Search over biaxial strain in the (001) plane for HfGeO4 (Cmmm), target minimum direct gap 1.54 eV within 0.01 eV, using PBEsol in Quantum ESPRESSO. Choice of setting is restricted to 0, +1, +2 and +3 %.

At +1 % the result is 1.58 eV. Too high. A second run at +3 % shows which way to go. It gives 1.51 eV. A straight line through the last two runs reaches the target near +2.1 %. The nearest available setting is +2 %, which gives 1.54 eV. The target of 1.54 eV is met within tolerance, so the search stops here.